Which of these 11 crystals of three elements has an elastic constant C33 of 76.7 GPa? We accept anything within 4.0 GPa and check candidates one by one with PBE calculations in the unnamed plane-wave code.

Here is the mean nearest-neighbour distance for each candidate, known from earlier calculations:

| candidate | structure | mean nearest-neighbour distance (Å) |
|---|---|---|
| InBO3 | R-3c | 1.5484 |
| Al5AsP4 | R3m | 2.3917 |
| LiZnPt2 | P4/mmm | 2.6004 |
| Mg3Te2Se | P3m1 | 2.7032 |
| RbKBr2 | P4/mmm | 3.5500 |
| Al5GaP6 | P31m | 2.3817 |
| TiSn3S8 | R-3m | 2.5263 |
| InAg3O2 | R-3m | 2.1389 |
| In3Sb2As | P3m1 | 2.7734 |
| ScInN2 | P3m1 | 2.1286 |
| Al4As2S3 | P-6m2 | 2.4530 |

Earlier results give a useful rule for crystals of three elements: where the mean nearest-neighbour distance is larger, the elastic constant C33 is mostly lower. We let this guide the choice.

1. The first candidate is LiZnPt2, which gives 206.7 GPa.
2. Too high. RbKBr2, whose mean nearest-neighbour distance is 3.5500 Å, is larger in mean nearest-neighbour distance and gives 36.1 GPa.
3. With the value below the target, In3Sb2As is tried next for its smaller mean nearest-neighbour distance of 2.7734 Å. The result is 76.5 GPa.

This is the one, so we stop the search here.